Pressure required for a target width of the top valence band in MgS (rock salt)

The aim is to find the pressure at which MgS (rock salt) has a width of the top valence band of 2.63 eV, to within 0.02 eV. Calculations were performed with PBE using the unnamed plane-wave code. Results exist for the settings -2, -1, 0, 0.3, 0.7, 1.5, 3, 5, 7.5 and 10 GPa only. Intermediate settings were not computed.

Starting at 0 GPa, the value obtained is 2.31 eV. As the result falls short of the target and its dependence is not yet known, a further run is made at 0.3 GPa. It gives 2.32 eV. A linear estimate from the last two results places the target near 9.60 GPa. The closest setting, 10 GPa, gives 2.62 eV. This is within the tolerance, and the search ends here.